# Target effective electron mass: a search over crystals of four elements

Calculations with PBE in GPAW 26.7.0 are run on 12 crystals of four elements, one after the other, until one has an effective electron mass of 1.528 mₑ within 0.020 mₑ. Structures were taken from an earlier relaxation with PBE+D3(BJ).

Earlier calculations give the band gap for each candidate. These values are listed below.

```
candidate	band gap (eV)
MnPbI2Cl2 (P2/m)	1.8
BiSbTeSe2 (R3m)	0.3
GaInSeS (R3m)	0.8
MoSnTeO8 (P3m1)	1.5
Ga3InSe2S2 (Pm)	1.0
WMoSe2S2 (P-6m2)	0.8
GaIn3Se3S (P3m1)	0.4
Ga2InSe2S (Cm)	0.8
GaAgH4O4 (P2/m)	1.0
Ga3InSe3S (P3m1)	0.6
BiSbSe2I2 (Pmc2_1)	1.4
ZrHfSnS6 (P3m1)	0.7
```

The choice is guided by earlier results for crystals of four elements. In these, the effective electron mass is mostly larger where the band gap is larger. The search begins with BiSbTeSe2. The calculated effective electron mass is 0.121 mₑ. The value is below the target, so we pick a larger band gap. MnPbI2Cl2 has 1.8 eV and gives 1.531 mₑ. This crystal is the one that was looked for.